The aim is to find the pressure that brings the volume per atom of W2SeS3 (Cm) to 17.307 Å³, within a tolerance of 0.060 Å³. The calculations are carried out with PET-OMat-S+D3(BJ) in UPET. Calculations could be carried out only at the following settings: 0, 1, 2, 3 and 4 GPa.

The initial run at 0 GPa returned 18.222 Å³.

It is known that pressure lowers the volume per atom. As the present value is too high, the search moved to 1 GPa, which gave 17.861 Å³.

According to a linear estimate based on the last two runs, the target lies at about 2.5 GPa. The nearest possible setting is 3 GPa, and it gave 17.322 Å³.

This result falls within the accepted tolerance around the target of 17.307 Å³. No further setting was tested.